The task was to set the strain along [001] under uniaxial stress so that Al3InAs3P (Pm) had a band gap of 1.484 eV, within 0.005 eV. Calculations with SCAN in VASP answered it. The crystal structures had been relaxed with PBEsol before these calculations. We could run the calculations at -2.4, -1.6, -0.8 and 0 % and at no other settings.

We started at -1.6 %. The result was 1.450 eV. That was too low. One run did not show which way to go, so we tried 0 %. It gave 1.382 eV. The linear estimate from the last two runs was about -2.40 %. The nearest setting we could use was -2.4 %. There the value was 1.481 eV. That fell within the tolerance. No further run was needed.